This entry looks for the biaxial strain in the (0001) plane at which MgMoN2 (P6_3/mmc) has a volume per atom of 9.538 Å³, within 0.040 Å³. The runs use PBEsol in GPAW 26.7.0. Only -1.5, 0, +1.5 and +3 % can be used as settings.

Starting at -1.5 % gives a value of 9.314 Å³. So far the result is too low. Since stretching a crystal usually gives it more volume, the search moves to 0 %. The value there is 9.548 Å³. The search ends here, after two runs. The result is within the tolerance.